Screening crystals that contain titanium for a chosen formation energy

Among 10 crystals that contain titanium, one with a formation energy of -0.6779 eV/atom, within 0.0500 eV/atom, is sought. Candidates are calculated one at a time with PBEsol in Quantum ESPRESSO. The table below lists the mean nearest-neighbour distance of every candidate, taken from earlier calculations.

\begin{tabular}{lrr}
\hline
candidate & structure & mean nearest-neighbour distance (Å) \\
\hline
Na4TiO4 & P-1 & 2.05 \\
Ti2WMoSe2S2 & P3m1 & 2.46 \\
TiAlNi2 & Heusler & 2.52 \\
HfTi3CN & Amm2 & 2.11 \\
TiTaMo2 & Heusler & 2.74 \\
Ti4Ni4Si3Ge & Pm & 2.38 \\
TiVMnFe & P4mm & 2.47 \\
Ti2TaSi6 & C222 & 2.55 \\
LiTi2N3 & Cmcm & 1.93 \\
TiWN & P4/nmm & 2.13 \\
\hline
\end{tabular}

Since earlier results for crystals that contain titanium mostly pair a larger mean nearest-neighbour distance with a higher formation energy, the search is steered accordingly. The first candidate is Na4TiO4, with a formation energy of -2.1521 eV/atom. The result is too low, which points to a larger mean nearest-neighbour distance. The next candidate is therefore TiTaMo2, with a mean nearest-neighbour distance of 2.74 Å, and it gives -0.1218 eV/atom. Drawn through the last two results, a straight line meets the target at a mean nearest-neighbour distance of about 2.55 Å. Nearest among those left is Ti2TaSi6, at 2.55 Å. It yields -0.6485 eV/atom. This crystal is therefore the one sought, found after three runs.